The task is to find, among 8 sheets that contain chlorine, a crystal with an ionisation energy of 6.73 eV. The tolerance is 0.05 eV. The calculations use r2SCAN+rVV10 in VASP, one candidate at a time. All structures had already been relaxed with rev-vdW-DF2. This is a different method from the one used for the values.

For each candidate, earlier calculations provide the band gap. The table collects these values.

```
candidate          form  band gap (eV)
CrClO          2 layers           1.46
GeSnPCl        2 layers           1.16
CrCl3          2 layers           2.44
Ag2ReCl6       2 layers           1.49
VClO           2 layers           0.16
Ni2BrCl3   single layer           1.95
MnCdCl4    single layer           3.16
TiCl3          2 layers           0.33
```

Within sheets that contain chlorine, crystals with a larger band gap mostly show a higher ionisation energy. This comes from earlier results. It guides which candidate we try. First, MnCdCl4 is calculated. Its ionisation energy is 6.97 eV. The result is too high. The search moves to a smaller band gap. The next candidate is CrCl3, at 2.44 eV. It yields 7.37 eV. With CrCl3, the value moved the wrong way. The rule of thumb does not hold here. The band gap alone does not decide the result. We continue. Since the result is too high, the next candidate has a smaller band gap. It is Ag2ReCl6, whose band gap is 1.49 eV. The calculation gives 6.72 eV. The result lies within the tolerance. So this is the crystal sought.